Search among crystals that contain scandium for a set minimum direct gap

There are 11 crystals that contain scandium. We need one with a minimum direct gap of 4.25 eV within 0.10 eV. Each candidate is run separately with r2SCAN+D3(BJ) in the unnamed code. Structures were not relaxed in these runs. They had been relaxed earlier with r2SCAN. The table lists the known mean atomic mass of each candidate.

| candidate | mean atomic mass (u) |
|---|---|
| Y2ScAg3O6 (C2/m) | 53.5 |
| YScO3 (Cm) | 36.4 |
| Y2ScAu3O6 (C2/m) | 75.8 |
| Sc2GaIn2N5 (C2/m) | 45.9 |
| ScAlO3 (Cm) | 24.0 |
| Y2ScCu3O6 (C2/m) | 42.5 |
| ScInO3 (Cm) | 41.6 |
| Sc3AlGa2N6 (Cm) | 32.1 |
| ScGaO3 (Cm) | 32.5 |
| YSc2In2N5 (C2/m) | 47.8 |
| ScAl3O6 (R-3) | 22.2 |

For crystals that contain scandium, earlier results show a trend: those with a higher mean atomic mass mostly have a smaller minimum direct gap. The search uses this.

First candidate: Sc2GaIn2N5. Its minimum direct gap is 2.00 eV. Too low, so we look for a lower mean atomic mass. ScAl3O6 has 22.2 u. It gives 5.81 eV. Linear estimate from the last two results: mean atomic mass near 31.9 u. Closest remaining candidate: Sc3AlGa2N6, at 32.1 u. Result: 2.63 eV. By a straight line through the last two results, the target lies near 27.1 u in mean atomic mass. ScAlO3 is closest at 24.0 u. It gives 3.61 eV. The search ends here without a match. The expected mean atomic mass lies between 22.2 u and 24.0 u. This follows from the data collected and the rule used to pick candidates. The untried candidates all lie outside this range. ScAlO3 came closest, with 3.61 eV.